Calculations with PBEsol in VASP search 14 crystals that contain silicon for a mean nearest-neighbour distance of 2.63 Å, within 0.03 Å. One candidate is calculated at a time. The table below gives the known mean atomic mass of every candidate.

```
candidate,structure,mean atomic mass (u)
W2MoSiGe5,C2,95.0
NbSiO4,P2,30.8
Si3Ge,R-3m,39.2
ZrIr2MoSi2,Pmc2_1,104.6
Mg4SiGe2SnO12,P1,29.1
Zn3Si2GeP6,C2,42.6
NaAlSi2O6,C2/c,20.2
Na2Ga2Si3GeO12,P1,26.7
TiSi3O8,C2/m,21.7
HfCo2Si2,I4/mmm,70.5
ZrNbCo4Si4,C2/m,53.2
Hf3SiO8,Pmm2,57.6
CoNiPtSi3,Pmm2,66.2
ZnAl2SiN4,Pm,25.4
```

For crystals that contain silicon, earlier results link a higher mean atomic mass with a larger mean nearest-neighbour distance in most cases. The choice of the next candidate followed this rule.

The first candidate is Mg4SiGe2SnO12. Its mean nearest-neighbour distance is 1.81 Å. The value is too low. The search moves to a higher mean atomic mass. W2MoSiGe5, with 95.0 u, gives 2.61 Å. This crystal is therefore the one sought.